Crystals that contain zinc: selection by shear modulus

Task: find which of 9 crystals that contain zinc has a shear modulus of 28.4 GPa, within 3.0 GPa. The shear modulus is calculated for one candidate at a time with PBEsol in VASP 6.6.1.

For each candidate, the formation energy from earlier calculations is as follows.

| candidate | structure | formation energy (eV/atom) |
|---|---|---|
| MgZn3Ge2O8 | R-3m | −1.8101 |
| HgZnTe2 | R3m | −0.2522 |
| Mg2ZnCdO4 | P4/mmm | −1.9164 |
| MgHfZnSnO6 | R3 | −2.4640 |
| Zn2BeCd3S6 | P3m1 | −0.6836 |
| ZnBeS2 | P-4m2 | −0.9280 |
| CaZn2SeS2 | Imm2 | −1.0682 |
| Zn3CuS4 | P-43m | −0.6181 |
| ZnAlPS | R3m | −0.7028 |

In earlier results for crystals that contain zinc, formation energies and shear moduli mostly moved in opposite directions: a higher formation energy, a lower shear modulus. This trend guides the selection here.

Run 1: Zn2BeCd3S6, 23.4 GPa. Too low. Moving to a lower formation energy, ZnBeS2 (−0.9280 eV/atom) is calculated and yields 46.6 GPa. The last two results, joined by a straight line, point to a formation energy of roughly −0.7363 eV/atom. Next: ZnAlPS (−0.7028 eV/atom), result 40.3 GPa. Result of three runs: the target of 28.4 GPa was not reached. According to the data collected and the rule used to choose candidates, the wanted crystal should have its formation energy between −0.7028 eV/atom and −0.6836 eV/atom. No untried candidate lies in that interval. The nearest value was 23.4 GPa, for Zn2BeCd3S6.